We looked for a transverse speed of sound of 2.73 km/s, within 0.09 km/s, among 15 crystals that contain strontium. One candidate at a time was calculated with PBEsol in VASP. The following table reports, for each candidate, the mean nearest-neighbour distance obtained in earlier calculations.

| candidate | structure | mean nearest-neighbour distance (Å) |
|---|---|---|
| Sr2ZrPdO6 | Fm-3m | 2.143 |
| SrScGeH | P-6m2 | 2.435 |
| SrPdTe | I4_1md | 2.873 |
| SrCu2Se2 | I4/mmm | 2.630 |
| Sr2RuH6 | Fm-3m | 1.926 |
| SrSnO3 | cubic perovskite | 2.200 |
| Sr2IN | R-3m | 2.833 |
| SrCa | Pmma | 3.975 |
| NaSrP | P-62m | 2.988 |
| Ba3SrS4 | Pm-3m | 3.128 |
| SrCa3Te4 | Pm-3m | 3.194 |
| K2SrNb2O7 | I4/mmm | 2.139 |
| SrCaRu4P4 | Cmmm | 2.488 |
| Sr2MnFeO6 | P4/mmm | 2.052 |
| Sr2TiSnO6 | Fm-3m | 2.126 |

The search is guided by a trend seen in earlier results for crystals that contain strontium. In these, a larger mean nearest-neighbour distance is mostly accompanied by a lower transverse speed of sound. For the first candidate, SrCa3Te4, the transverse speed of sound came out as 2.30 km/s. To raise the result, the next candidate needed a smaller mean nearest-neighbour distance. SrPdTe, with 2.873 Å, gave 1.85 km/s. For SrPdTe, the result went in the wrong direction. The mean nearest-neighbour distance alone therefore does not settle the outcome. To raise the result, the next candidate needed a smaller mean nearest-neighbour distance. SrSnO3, with 2.200 Å, gave 3.87 km/s. Drawing a straight line through the last two results gives a mean nearest-neighbour distance of about 2.580 Å for the target. We chose SrCu2Se2, at 2.630 Å, and obtained 1.93 km/s. A linear estimate based on the last two results points to a mean nearest-neighbour distance of about 2.453 Å. The next candidate was therefore SrScGeH, at 2.435 Å, which gave 2.70 km/s. It is therefore the crystal that was looked for. The search required five runs.